Picking one of the crystals that contain tantalum by its formation energy

Our goal is a crystal with a formation energy of −0.4481 eV/atom, within 0.0400 eV/atom, among 11 crystals that contain tantalum. With PBEsol in ABINIT 10.8.3, we calculate one candidate at a time until we find one. The mean atomic mass of every candidate is known in advance and is given in the following table.

```
candidate         structure  mean atomic mass (u)
TiTa2VSi8                Cm                    57
HfTa3NbC5              I4mm                    87
TiTaCN               P4/mmm                    64
TaW2MoC4               Pmm2                    87
NaTaO3     cubic perovskite                    50
Ta3Nb                  Cmmm                   159
Ta3NbC4                Cmmm                    85
TaW2Mo2C5              P3m1                    80
Hf2TaNbB8              Pmmm                    60
TiTa2SiC2              I4mm                    77
Ta4Al3               P6/mmm                   115
```

Earlier results for crystals that contain tantalum show that those with a higher mean atomic mass mostly have a higher formation energy, and we use this to guide the choice of candidates.

We begin the search with TaW2Mo2C5, obtaining a formation energy of −0.2298 eV/atom. Because the value is above the target, we look for a lower mean atomic mass and take TiTa2SiC2 (77 u). Its result is −0.4450 eV/atom. This matches the target of −0.4481 eV/atom, so the search stops after two runs.